The in-plane stress of Al2GaInS5O (P1) as a function of biaxial strain in the (001) plane

We want to find the biaxial strain in the (001) plane at which Al2GaInS5O (P1) has an in-plane stress of −3.916 GPa, to within 0.400 GPa. The calculations use SevenNet-l3i5 in SevenNet. Keep in mind that the runs are limited to -3, -1.5, +1.5 and +3 %.

At +3 %, the first result is 3.253 GPa.

We are too high at the moment. Recall that more stretching needs more tensile stress. Following that, we try +1.5 % next, which gives 1.739 GPa.

Going by a straight line through the two latest runs, the target sits at about −4.1 %. We run at −3 % and obtain −3.946 GPa.

That is within the tolerance, so the search ends here after three runs.